For YAl (CsCl type), the share of Y replaced by Ni is varied until the density reaches 6.1 g/cm³ within 0.1 g/cm³. Each run is a PBEsol calculation in Quantum ESPRESSO 7.5. At present, the runs are limited to 0, 25, 50, 75 and 100 %.

Starting at 50 % gives a value of 4.8 g/cm³. The value is below the target. With only one run, the direction is not yet known, so 25 % is tried next and gives 4.4 g/cm³.

The wrong way, then. A run on the opposite side, at 100 %, gives 6.1 g/cm³. With the target of 6.1 g/cm³ met within the tolerance, the search ends.